## A target electron affinity among films with (11-20) faces that contain phosphorus

Target: an electron affinity of 3.48 eV, within 0.03 eV. Candidates: 10 films with (11-20) faces that contain phosphorus. Each is calculated in turn with PBE, using GPAW 26.7.0. The crystal structures were relaxed beforehand with LDA. Known band gaps of the candidates, from earlier calculations:

```
candidate             crystal structure                    film  band gap (eV)
GaBP2(11-20)                        R3m                   3.5 Å           1.59
Ga3SbP2(11-20)                     P3m1                   4.0 Å           1.64
AlInAsP(11-20)                      R3m                   4.0 Å           1.94
Ga3AsP2(11-20)                     P3m1                   5.8 Å           0.27
Al2Ga2In2As5P(11-20)                  –   8 Å, P at the surface           1.16
InCuPI(11-20)                       R3m                  14.5 Å           0.93
Ga4BiSbP2(11-20)                      –  8 Å, Bi at the surface           0.83
Ga2SbP(11-20)                         –  8 Å, Sb at the surface           0.88
In3AsP2(11-20)                     P3m1                   6.3 Å           0.51
Ga4SbAsP2(11-20)                      –  8 Å, As at the surface           0.97
```

Guide: among films with (11-20) faces that contain phosphorus, earlier results link a larger band gap with a smaller electron affinity in most cases.

The first candidate is Ga3SbP2(11-20). Its electron affinity comes out as 3.64 eV. The result is above the target. A larger band gap is needed, so AlInAsP(11-20) (1.94 eV) comes next and gives 3.48 eV. This is the crystal sought, and the search stops here after two runs.